A crystal with a mean nearest-neighbour distance of 1.60 Å within 0.04 Å is sought among 13 crystals of space group I-4. The calculations, performed one candidate at a time, employ SevenNet-l3i5 in SevenNet 0.13.0. For every candidate, the mean atomic mass is available beforehand and is summarized in the table.

```
candidate,mean atomic mass (u)
GaInCu2S4,55.0
CdHg4Te4Se,150.4
HfAg2PbSe4,114.7
LiGeBO4,22.1
Ga2CdSe4,81.1
GaInCu2Te4,102.8
MgBePb2As4,93.4
ScPO4,23.3
ZrHfTi2O8,41.1
ZrHf2TiS8,62.7
BaSrZrSnO6,53.1
BaSrHfSnO6,61.8
GaInCu2Se4,78.4
```

For crystals of space group I-4, prior data suggest that the mean atomic mass and the mean nearest-neighbour distance rise together: a higher mean atomic mass mostly coincides with a larger mean nearest-neighbour distance. This relation is used to guide the search.

The search starts with BaSrHfSnO6, which gives 2.22 Å.

The value lies above the target. The next candidate, LiGeBO4, has a lower mean atomic mass of 22.1 u and gives 1.60 Å.

Its result meets the target of 1.60 Å, so this is the crystal that was looked for.